Let us ask at what pressure the lattice parameter a of Bi (P4/nmm) equals 4.4911 Å, allowing a tolerance of 0.0100 Å. The answer comes from calculations with PBE, made in VASP. Calculations are available only at the following settings: 0, 1.5, 3 and 4.5 GPa.

The first run, at 0 GPa, gives 4.6287 Å. The value so far is too high. Since pressure usually shortens the lattice parameters, the next setting lies on the side that corrects this, and it is 1.5 GPa. It gives 4.5671 Å. Drawing a straight line through the last two results, we expect the target at about 3.4 GPa. The closest setting we can use is 3 GPa. It gives 4.4955 Å. This lies within the tolerance of the target, so the search ends after three runs.